### A target longitudinal speed of sound among crystals of three elements

The workflow calculates the longitudinal speed of sound of 15 crystals of three elements, one at a time. It stops when a result lies within 0.20 km/s of 6.11 km/s. The calculations use PET-OMat-S in UPET.

The table below gives the known mean atomic mass of each candidate.

| candidate | structure | mean atomic mass (u) |
|---|---|---|
| Cu2AuBi3 | P-3m1 | 159 |
| Cr2AlN | P6_3/mmc | 36 |
| CoNiSn8 | C222 | 107 |
| Ga3SbAs2 | P3m1 | 80 |
| Al3Ru3W2 | P-6m2 | 94 |
| NiCu2Ag | R-3m | 73 |
| ZrHf3Mn8 | P3m1 | 89 |
| Cu3SbTe4 | Pmm2 | 103 |
| Ti2CuW | P4/mmm | 86 |
| Ti3Ni2Mo | P4/mmm | 59 |
| MnCd3Te4 | P-43m | 113 |
| TiSiO4 | I-4m2 | 23 |
| VSiGe | F222 | 51 |
| ZnCdP4 | F222 | 50 |
| MgNi2O3 | P-3m1 | 32 |

For crystals of three elements, earlier results show a trend. Where the mean atomic mass is higher, the longitudinal speed of sound is mostly lower. The choice of candidates follows this trend.

The search begins with Ti2CuW, which gives a longitudinal speed of sound of 4.68 km/s. This result is too low. The next candidate therefore has a lower mean atomic mass. It is Ti3Ni2Mo, with a mean atomic mass of 59 u. Its result is 5.59 km/s. The last two results define a straight line in mean atomic mass. This line meets the target near 44 u. ZnCdP4 is nearest to that, at 50 u, and gives 4.66 km/s. The result for ZnCdP4 does not follow the rule of thumb. It lies further from the target. Other factors besides the mean atomic mass matter. Since the value is too low, the next crystal needs a lower mean atomic mass. TiSiO4 has a mean atomic mass of 23 u. Its calculated value is 9.27 km/s. A linear estimate from the last two results points to a mean atomic mass of about 42 u. The closest remaining candidate is Cr2AlN, with 36 u. Its result is 6.15 km/s. Its result matches the target of 6.11 km/s within the tolerance. This crystal is the one sought.